Using MACE-MPA-0 in MACE 0.3.16, we search for the strain along [001] under uniaxial stress at which the volume per atom of FeCoNi (P2/m) equals 11.310 Å³ within 0.010 Å³. You can only run the calculation at the following settings: -1.6, -0.8, 0, +0.8 and +1.6 %.

Starting at -1.6 %, we obtain 11.260 Å³. At this point the result is too low, and stretching a crystal usually gives it more volume. The search therefore continues with 0 %, which yields 11.353 Å³.

Drawing a straight line through the last two results, we expect the target at about -0.74 %. We run at the closest available setting, -0.8 %, and get 11.306 Å³. This is within the tolerance, so the search ends here.

Here are all of these runs together, in the order we carried them out.

```
strain (%)  volume per atom (Å³)
-1.6                      11.260
0                         11.353
-0.8                      11.306
```